The question is which pressure brings the density of BaTiO3 (R3m) to 6.11 g/cm³, within 0.02 g/cm³. Each run uses PBEsol in VASP. Available settings for runs: 0, 2.5, 5 and 7.5 GPa, and none in between.

Starting at 5 GPa gives 6.32 g/cm³. Because pressure raises the density, a value that is too high points to 2.5 GPa. That setting gives 6.22 g/cm³. A linear estimate from the last two runs puts the target near −0.2 GPa. The closest setting, 0 GPa, yields 6.10 g/cm³. This is within tolerance of the target, 6.11 g/cm³, and the search ends after three runs.

Run log, in the order the calculations were made:

| pressure (GPa) | density (g/cm³) |
|---|---|
| 5 | 6.32 |
| 2.5 | 6.22 |
| 0 | 6.10 |